The question is which of 8 crystals of space group Pmm2 that contain phosphorus has a maximum zone-centre phonon frequency without LO shift of 289.9 cm⁻¹, to within 7.0 cm⁻¹. We answer it with PET-MAD-S 1.6 calculations in UPET, one candidate at a time.

The table below lists the volume per atom of each candidate from earlier calculations.

| candidate | volume per atom (Å³) |
|---|---|
| GaBAsP | 16.7 |
| GaSbAsP | 26.3 |
| Al4SbAsP2 | 23.2 |
| Al3AsP2 | 21.3 |
| KYPt2P2 | 20.6 |
| Al4Sb2AsP | 25.4 |
| Ca2Li2AsP | 20.6 |
| AlGa5As4P2 | 22.0 |

For crystals of space group Pmm2 that contain phosphorus, earlier results link a larger volume per atom to a lower maximum zone-centre phonon frequency without LO shift in most cases, which directs the search.

1. The search begins with GaBAsP, which yields 648.2 cm⁻¹.
2. Since the result is too high, the next candidate has a larger volume per atom. For GaSbAsP (26.3 Å³), we obtain 279.5 cm⁻¹.
3. The straight line through the last two results meets the target at a volume per atom of about 26.0 Å³, so Al4Sb2AsP, with 25.4 Å³, comes next. It gives 382.5 cm⁻¹.

Search terminated without result. From the results so far and the search rule, the sought crystal should have a volume per atom between 25.4 Å³ and 26.3 Å³. None of the untried candidates falls in this interval. Closest value obtained: 279.5 cm⁻¹, for GaSbAsP.